Searching crystals of three elements for a target minimum direct gap

One at a time, candidates from 9 crystals of three elements are calculated with HSE03 in the unnamed code until one shows a minimum direct gap of 0.94 eV, within 0.10 eV. The structures entering these calculations are those obtained earlier by relaxation with PBEsol. The candidates and their known mean atomic masses are as follows.

```
candidate	structure	mean atomic mass (u)
Si2SnO6	C222	30.1
ZrGeO4	Cmmm	38.0
SiGeO4	Cmmm	27.5
YNbO4	P2_1	41.0
Li5BrCl4	I4/mmm	25.6
Al2SbP	R3m	51.7
NbVO5	Cm	32.0
LiCoO2	R-3m	24.5
Mg6As3P	R-3m	40.2
```

Since earlier results for crystals of three elements mostly pair a higher mean atomic mass with a smaller minimum direct gap, the candidates are chosen accordingly. First, LiCoO2 is calculated. Its minimum direct gap comes out as 3.99 eV. This is too high, so a crystal with a higher mean atomic mass comes next: ZrGeO4, with a mean atomic mass of 38.0 u. It gives 2.82 eV. Since the value is too high, Al2SbP is chosen next for its higher mean atomic mass of 51.7 u. It yields 0.95 eV. The value matches 0.94 eV within the tolerance, so this is the crystal sought.